Using LDA in GPAW, we calculate the minimum direct gap of 8 sheets that contain sulfur one at a time until one reaches 1.394 eV, within 0.020 eV.

The next table collects the mean nearest-neighbour distance for each candidate, as found in earlier calculations.

| candidate | form | mean nearest-neighbour distance (Å) |
|---|---|---|
| Zr2PtSnS8 | single layer | 2.4375 |
| W2TeS3 | single layer | 2.4297 |
| HfSeS | turned 180°, S over S | 2.5516 |
| ZrSn2S6 | single layer | 2.5336 |
| BiAsTe2S | single layer | 2.7876 |
| GaInS2 | 2 layers | 2.4124 |
| GaSBr | single layer | 2.4350 |
| Cu2WS4 | single layer | 2.2330 |

The choice follows a trend seen in earlier results for sheets that contain sulfur. Those with a larger mean nearest-neighbour distance mostly have a smaller minimum direct gap.

We begin the search with Zr2PtSnS8 and obtain 0.949 eV. That is too low, so we turn to a crystal with a smaller mean nearest-neighbour distance: Cu2WS4, with 2.2330 Å. It gives 2.004 eV. We fit a straight line to the last two results and read off a mean nearest-neighbour distance of about 2.3512 Å. Next is GaInS2, whose mean nearest-neighbour distance of 2.4124 Å is closest. It gives 1.547 eV. A straight line through the last two results puts the target at a mean nearest-neighbour distance of about 2.4725 Å. Of the candidates left, GaSBr comes nearest (2.4350 Å), and it gives 1.398 eV. The result lies within the tolerance of the target, which makes this the crystal we seek.